Which of 10 crystals of three elements has a transverse speed of sound of 4.0 km/s, within 0.1 km/s? We answer this by calculating the transverse speed of sound with PBEsol in SIESTA 5.4.2, one candidate after the other.

Earlier calculations have already provided the mean nearest-neighbour distance of these candidates. They are listed here.

```
candidate         mean nearest-neighbour distance (Å)
TiAlAg (P3m1)                                    2.82
Hf2SiN4 (spinel)                                 1.93
ZnIn2O4 (spinel)                                 2.08
KTaO2 (P6_3/mmc)                                 2.26
LiAgO (P4/mmm)                                   2.07
In2CO (P-6m2)                                    2.25
YAg3B (Pm-3m)                                    2.40
ZrHfN2 (P4/mmm)                                  2.27
K2ZnH4 (I4/mmm)                                  2.09
AgInTe2 (P-4m2)                                  2.78
```

Earlier results for crystals of three elements show that those with a larger mean nearest-neighbour distance mostly have a lower transverse speed of sound. This guides which candidate to try next.

1. The search begins with AgInTe2, whose transverse speed of sound is 1.5 km/s.
2. Since the value is too low, we pick Hf2SiN4, whose mean nearest-neighbour distance is smaller at 1.93 Å. The calculation gives 4.0 km/s.

This is the crystal the search was looking for.